Goal: a mean nearest-neighbour distance of 2.4985 Å (within 0.0004 Å) for NbWSe2S2 (P-6m2), to be reached by adjusting the pressure. All runs used PBE+D3(BJ) in GPAW. The runs were limited to 0, 0.5, 1, 1.5 and 2 GPa. No other settings were possible.

A first calculation at 0 GPa gave 2.4997 Å. So far the result was too high. It is known that pressure usually brings the atoms closer together. On that basis 1 GPa was chosen next. It gave 2.4954 Å. A linear estimate placed the target at about 0.28 GPa. The run was made at 0.5 GPa instead, as the nearest possible setting, and gave 2.4975 Å. Neither 0 GPa nor 0.5 GPa gave a result within the tolerance, although the target of 2.4985 Å fell between them and no setting lay between the two. The nearest result was 2.4975 Å, from 0.5 GPa. Interpolating linearly between them gave an estimate of about 0.27 GPa.